Here the search runs over 13 crystals that contain antimony, seeking a minimum direct gap of 1.0 eV within 0.1 eV. We compute one candidate at a time, with PBEsol in Quantum ESPRESSO 7.5.

The following table collects the formation energy of the candidates, as found in earlier calculations.

| candidate | structure | formation energy (eV/atom) |
|---|---|---|
| Al6Sb5P | Pmm2 | −0.173 |
| NaSb | P2_1/c | −0.313 |
| Sr2NbSbO6 | Pmm2 | −2.415 |
| BSbO4 | P6_422 | −1.505 |
| Li2NbSbO6 | Amm2 | −1.940 |
| ScSbO4 | Cmmm | −2.394 |
| K3Ca2SbO6 | Fddd | −2.107 |
| Al7Sb4P3 | R3m | −0.236 |
| AlGa3Sb4 | R3m | −0.123 |
| Ca4BiSbO | I4mm | −1.631 |
| Zn2SbAsO7 | C2/m | −1.303 |
| Sr8Sb4H2O | I4/mmm | −1.257 |
| Al4Sb3P | R3m | −0.179 |

We choose with a rule drawn from earlier results for crystals that contain antimony: a higher formation energy mostly means a smaller minimum direct gap. The search begins with Sr2NbSbO6, which gives 1.4 eV. To bring the value down, we pick K3Ca2SbO6, whose formation energy of −2.107 eV/atom is higher. This yields 2.9 eV. The result for K3Ca2SbO6 moved away from the target, against the rule of thumb, so the formation energy is evidently not all that counts. We continue the search. To bring the value down, we pick AlGa3Sb4, whose formation energy of −0.123 eV/atom is higher. This yields 0.2 eV. The result lies below the target. We therefore move to Zn2SbAsO7, with a lower formation energy of −1.303 eV/atom, and obtain 1.7 eV. The result lies above the target. We therefore move to Al7Sb4P3, with a higher formation energy of −0.236 eV/atom, and obtain 0.3 eV. That is too low, so next we take a crystal with a lower formation energy: Sr8Sb4H2O, whose formation energy is −1.257 eV/atom. It gives 1.0 eV. So this crystal is the answer, matching 1.0 eV closely enough.